Tuning the mean nearest-neighbour distance of LiSiNO (Pca2_1) by strain along [010] under uniaxial stress

Which strain along [010] under uniaxial stress gives LiSiNO (Pca2_1) a mean nearest-neighbour distance of 1.7165 Å, within 0.0010 Å? Runs with PET-OMAD-S in UPET settle it. The available settings are -3.6, -2.4, -1.2 and 0 %, and no others.

Starting point: -1.2 %, giving 1.7136 Å.

So far the result is too low, and stretching a crystal usually moves its atoms apart. The search therefore moves to 0 % and obtains 1.7189 Å. Result: no suitable setting. The target 1.7165 Å falls between the results of the adjacent settings -1.2 % and 0 %, both outside the tolerance. Best is 0 %, with 1.7189 Å, and a linear estimate gives about -0.5 %.